Search among boron interstitials for a given defect formation energy

Among 14 boron interstitials, the workflow seeks one with a defect formation energy within 0.20 eV of 2.93 eV, calculating the defect formation energy with PBEsol in VASP for one candidate at a time. The following maximum shifts of a host atom come from earlier calculations on the candidates.

\begin{tabular}{lrrr}
\hline
candidate & crystal structure & defect & max. shift of a host atom (Å) \\
\hline
TaSiAs & P4/nmm & B interstitial, +1\% biaxial strain in the (001) plane, cell of 25 atoms & 0.3 \\
B5As2P3 & R3m & B interstitial, cell of 41 atoms & 0.8 \\
K3Ta2NbB2O12 & Amm2 & B interstitial, cell of 41 atoms & 0.7 \\
TiSi2 & Cmcm & B interstitial, cell of 31 atoms & 0.2 \\
Ti2ReB2 & P4/mbm & B interstitial, cell of 31 atoms & 0.3 \\
Ti3CN2 & P-3m1 & B interstitial, cell of 25 atoms & 0.5 \\
ScTi2Pt9 & P4/mmm & B interstitial, cell of 25 atoms & 0.1 \\
NbB2 & P6/mmm & B interstitial, cell of 25 atoms & 0.7 \\
NbVC & P3m1 & B interstitial, cell of 28 atoms & 0.1 \\
NbP2 & C2/m & B interstitial, cell of 37 atoms & 0.3 \\
Al9CuAg2 & P4/mmm & B interstitial, cell of 25 atoms & 0.1 \\
CoSi & P2\_13 & B interstitial, cell of 33 atoms & 0.3 \\
BaB2S4 & Cc & B interstitial, cell of 29 atoms & 0.7 \\
CsRbB2C14 & Imm2 & B interstitial, cell of 37 atoms & 0.7 \\
\hline
\end{tabular}

The choice is guided by earlier results for boron interstitials: a larger maximum shift of a host atom there mostly comes with a higher defect formation energy.

Starting with the B interstitial in CsRbB2C14, the result is 5.81 eV. The result lies above the target, so the search moves to a smaller maximum shift of a host atom. The B interstitial in Ti2ReB2, at 0.3 Å, gives 2.46 eV. Too low. A candidate with a larger maximum shift of a host atom is next, the B interstitial in Ti3CN2 (0.5 Å), which gives 2.85 eV. With this crystal the target 2.93 eV is met, and the search ends after three runs.